How the volume per atom of Na6BiP (R-3m) responds to biaxial strain in the (0001) plane

The target is a volume per atom of 24.680 Å³ for Na6BiP (R-3m), with a tolerance of 0.080 Å³. The setting varied is the biaxial strain in the (0001) plane. Each run uses PBEsol in VASP. Only the settings 0, +1.2, +2.4 and +3.6 % were available for the runs.

We begin at 0 %. The result is 24.179 Å³.

The value obtained so far is too low. Since stretching a crystal usually gives it more volume, the search moves to +1.2 %. This run gives 24.722 Å³. The result is within the tolerance. No further runs are needed.